For Cd4PTe2Br (Pmm2), the strain along [100] under uniaxial stress is adjusted until the band gap comes to 0.348 eV, within 0.005 eV. The band gap is calculated with PBE in Quantum ESPRESSO 7.5. Runs are available only at 0, +0.8, +1.6 and +2.4 %.

At +1.6 %, the first run gives 0.321 eV. The value is below the target. The direction is not yet known. A second run at +2.4 % gives 0.349 eV.

The target of 0.348 eV is reached within the tolerance. The search ends here after two runs. Between the runs, interpolation gives about +2.371 % for exactly 0.348 eV.